We look for the biaxial strain in the (100) plane at which Al2In3As5 (Cm) has a mean nearest-neighbour distance of 2.5120 Å, within 0.0020 Å. The runs use MACE-MPA-0+D3(BJ) in MACE 0.3.16. Only the following settings are available for calculation: -1.5, 0, +1.5 and +3 %.

Starting at 0 % gives 2.5252 Å. The current result is too high. It is known that stretching a crystal usually moves its atoms apart. The search therefore moves to −1.5 %, which yields 2.5128 Å. The tolerance is met, so no further run is needed.